Which of 17 crystals that contain copper has a maximum zone-centre phonon frequency without LO shift of 406.49 cm⁻¹, within 9.00 cm⁻¹? To answer this, we calculate the maximum zone-centre phonon frequency without LO shift of one candidate after another with PET-MAD-S 1.6 in UPET. The table below lists the mean nearest-neighbour distance of the candidates, as obtained in earlier calculations.

| candidate | mean nearest-neighbour distance (Å) |
|---|---|
| Cu2S (Pn-3m) | 2.1314 |
| InCu4Ge (P-6m2) | 2.5177 |
| MgCuPCl (I-4m2) | 2.4712 |
| Ba2CuClO2 (R-3m) | 2.3092 |
| TaCu5 (P6_322) | 2.5582 |
| MgCu2Se2 (P-4m2) | 2.5184 |
| CuAuPd2Sn (P3m1) | 2.6048 |
| Cu2Se (Pn-3m) | 2.2434 |
| Na2CuBr3 (P-3m1) | 2.8295 |
| Cu2ClF (P4/mmm) | 2.2550 |
| Cu2AgSn (Heusler) | 2.7300 |
| InCuAu2Sn4 (Pmn2_1) | 2.7459 |
| NiCu2 (I4/mmm) | 2.4840 |
| CaCuAs (I4_1md) | 2.6321 |
| Ti2TaCu3 (P3m1) | 2.6422 |
| ScCu2N2Cl (P-6m2) | 2.0873 |
| Tl5CuSe8 (P-42m) | 2.5864 |

The choice is guided by a tendency seen in earlier results for crystals that contain copper: a larger mean nearest-neighbour distance mostly goes with a lower maximum zone-centre phonon frequency without LO shift.

The first candidate is TaCu5. Its maximum zone-centre phonon frequency without LO shift comes out as 235.34 cm⁻¹.

Since the value is too low, the next candidate should have a smaller mean nearest-neighbour distance. We choose Cu2ClF (2.2550 Å), which gives 314.84 cm⁻¹.

Too low a value calls for a smaller mean nearest-neighbour distance. The next candidate is ScCu2N2Cl, at 2.0873 Å, and it yields 410.15 cm⁻¹.

The value is within the tolerance of the target, and this crystal is the one sought.